To find the biaxial strain in the (001) plane at which FeCoNiCu (Pmm2) attains a density of states near the Fermi level of 0.739 states/eV per atom, within 0.006 states/eV per atom, we performed a series of r2SCAN calculations with VASP 6.6.1. The geometries underlying these results were relaxed with PBEsol in a preceding step. Since runs are possible only at -1.5, 0, +1.5 and +3 %, the answer is restricted to these values.

The first calculation, at 0 %, gives 0.657 states/eV per atom. This value is too low, and since a single run does not show in which direction to proceed, a second calculation was performed at +1.5 %, giving 0.711 states/eV per atom. Although the change went the right way, it was too small, and the next calculation was therefore made further on, at +3 %. It yields 0.736 states/eV per atom. This is close enough to the target of 0.739 states/eV per atom to fall within the tolerance, which ended the search.